Among 8 crystals that contain hydrogen, one with a band gap of 5.09 eV, within 0.04 eV, is sought. Each candidate gets a separate PBE0 calculation in the unnamed code. Earlier calculations give the volume per atom of each candidate:

```
candidate    structure  volume per atom (Å³)
NaH        zinc blende                  17.5
MgH2            rutile                  10.1
CsH          rock salt                  32.4
RbH          rock salt                  27.5
LiHS              Ama2                  15.7
BaHCl           P4/nmm                  23.3
NaH           P6_3/mmc                  16.3
H4NF            P6_3mc                  10.1
```

Earlier results for crystals that contain hydrogen show that a larger volume per atom mostly goes with a smaller band gap. This guides the choice.

The first run, on LiHS, yields 5.39 eV. The value exceeds the target, which points to a larger volume per atom. NaH (zinc blende), with 17.5 Å³, gives 5.34 eV. A straight line through the last two results puts the target at a volume per atom of about 26.5 Å³. Of the remaining candidates, RbH comes nearest, at 27.5 Å³, and gives 4.63 eV. A linear estimate gives a volume per atom of about 21.0 Å³ for the target. Among those left, BaHCl with 23.3 Å³ is closest, and its value is 5.11 eV. This crystal is the one sought, and the search ends.